**Finding a target maximum zone-centre phonon frequency without LO shift among crystals that contain strontium**

Which of 11 crystals that contain strontium has a maximum zone-centre phonon frequency without LO shift of 462.7 cm⁻¹, within 20.0 cm⁻¹? I calculate the maximum zone-centre phonon frequency without LO shift with MACE-MPA-0 in MACE 0.3.16, one candidate at a time. The table below lists the bulk modulus of each candidate, taken from earlier calculations.

```
candidate            bulk modulus (GPa)
SrGdCuO4 (I4mm)                     134
Cs3Sr (Cu3Au type)                    3
Sr2SnPbO6 (C2/m)                    127
SrMgO2 (P4/mmm)                     102
SrCuSO (Cmcm)                        54
Sr2TiIrS6 (I4/m)                     80
BaSrSn (Imm2)                        22
Sr3Ga2O6 (I4/mmm)                   111
BaSrZr2O6 (Pmm2)                    143
Sr2NbRuO6 (C2/m)                    153
Sr3Fe2CuO6 (P4/mmm)                  93
```

For crystals that contain strontium, a higher bulk modulus has mostly gone with a higher maximum zone-centre phonon frequency without LO shift in earlier results, and this guides my choice.

I begin the search with Sr2NbRuO6 and obtain 679.9 cm⁻¹.

Since the value is too high, I move to SrMgO2, whose bulk modulus is lower at 102 GPa. The result is 453.5 cm⁻¹.

This is the crystal I was after, which ends the search.